**Solving for the biaxial strain in the (10-10) plane at which Ga7As2P5 (R3m) reaches a target band gap**

We seek the biaxial strain in the (10-10) plane at which Ga7As2P5 (R3m) has a band gap of 1.05 eV, within 0.02 eV. The calculations use PBE in VASP. Only the following settings can be computed: -1.5, 0, +1.5 and +3 %.

First run: at +3 %, the value is 0.43 eV.
An extreme setting was tried first. The value there is too low. Only one direction is left open. Setting +1.5 % is run next. It yields 0.71 eV.
The linear estimate from the last two runs is about -0.3 %. We run the nearest setting, 0 %. The result is 0.99 eV.
The direction was right, the step too short. We go on to -1.5 %. The value is 1.04 eV.
The target of 1.05 eV is met within the tolerance. The search stops here.